## Selection of crystals of four elements by maximum zone-centre phonon frequency without LO shift

The question was which of 15 crystals of four elements had a maximum zone-centre phonon frequency without LO shift of 83 cm⁻¹, within 20 cm⁻¹. It was answered by MACE-MPA-0 calculations in MACE, one candidate after another. The volume per atom of each candidate was known from earlier calculations and is listed below.

```
candidate   structure  volume per atom (Å³)
AlCu2AgTe4      I-42m                  28.6
Ti4In2CN        P-3m1                  14.9
BaZr2PbO6        Pmm2                  15.3
ZrHfWN3          P3m1                  11.5
RbScCdN2        P-4m2                  22.0
BaCaHf2O6        Pmm2                  14.4
CsPbI2Cl       P4/mmm                  47.6
CaTa3Pb2O9     P4/mmm                  13.4
Hf2GeSnO8        Immm                  11.9
Sr2ZrPbO6        Amm2                  15.4
KNa2AgO2         I4mm                  19.2
Gd4BiSbC4      P4/mmm                  21.0
YTiTa2O8           C2                  12.0
MgCd3HgTe5       Imm2                  36.5
ScBiTeO2         I4mm                  18.6
```

In earlier results for crystals of four elements, those with a larger volume per atom mostly had a lower maximum zone-centre phonon frequency without LO shift, and this trend guided the search.

The first calculation, for BaZr2PbO6, gave a maximum zone-centre phonon frequency without LO shift of 690 cm⁻¹.

To bring the value down, a larger volume per atom was needed. MgCd3HgTe5, with a volume per atom of 36.5 Å³, came next and gave 236 cm⁻¹.

A linear estimate from the last two results placed the target near a volume per atom of 43.6 Å³. The closest remaining candidate was CsPbI2Cl, at 47.6 Å³, which gave 96 cm⁻¹.

The search ended here, since this crystal was the one being looked for.